# Which of the crystals of space group F222 has the wanted maximum zone-centre phonon frequency without LO shift: work so far

Using SevenNet-0 in SevenNet 0.13.0, we calculate the maximum zone-centre phonon frequency without LO shift of 10 crystals of space group F222 one at a time until we find one at 232 cm⁻¹, within 5 cm⁻¹.

The table below lists the bulk modulus of each candidate, taken from earlier calculations.

| candidate | bulk modulus (GPa) |
|---|---|
| TiVGe4 | 127 |
| Hf3Co4Ni2Si6 | 175 |
| TiVSi4 | 168 |
| TiNbGe4 | 130 |
| TiWSi2Ge2 | 168 |
| ZrVGe4 | 118 |
| ScVGe4 | 105 |
| TiMoSi2Ge2 | 159 |
| TiNbSi4 | 152 |
| LuVGe4 | 89 |

Among crystals of space group F222, a higher bulk modulus has mostly gone together with a higher maximum zone-centre phonon frequency without LO shift in earlier results. That trend helps decide which candidate to try next.

For the first candidate, TiWSi2Ge2, the result is 299 cm⁻¹. The result is above the target, which points to a crystal with a lower bulk modulus. Next is TiNbSi4 (152 GPa), giving 336 cm⁻¹. For TiNbSi4 the value went the wrong way, which shows that the bulk modulus alone does not decide the outcome. Since the value is too high, we picked ZrVGe4, which has a lower bulk modulus of 118 GPa. The result is 232 cm⁻¹. With this value inside the tolerance, the search is complete and this crystal is the answer.